# Search among crystals that contain magnesium for a given band gap

The question here is which of 9 crystals that contain magnesium has a band gap of 4.3 eV, within 0.1 eV. I calculated the band gap for one candidate at a time with G0W0@PBE in VASP. The crystal structures were relaxed beforehand with a different method, PBEsol.

The search draws on the known mean atomic mass of each candidate, given in this table.

```
candidate          mean atomic mass (u)
MgZnO2 (Cm)                        30.4
Mg4Te2SeS (P-42m)                  57.9
Na4Mg2SeS3 (Fmm2)                  31.6
BaMgS2 (R-3m)                      56.4
MgZnCdO3 (P3m1)                    41.7
MgS (wurtzite)                     28.2
MgZnSi2N4 (P3m1)                   25.2
CaMgF4 (P4/mmm)                    23.4
KMgSb (P4/nmm)                     61.7
```

The choice was guided by earlier results for crystals that contain magnesium, in which a higher mean atomic mass mostly came with a smaller band gap.

I began with MgS, which gave 5.1 eV. This is too high, so I turned to a crystal with a higher mean atomic mass: Na4Mg2SeS3, whose mean atomic mass is 31.6 u. It gave 4.3 eV. With this result inside the tolerance, this crystal is the one sought, found after two runs.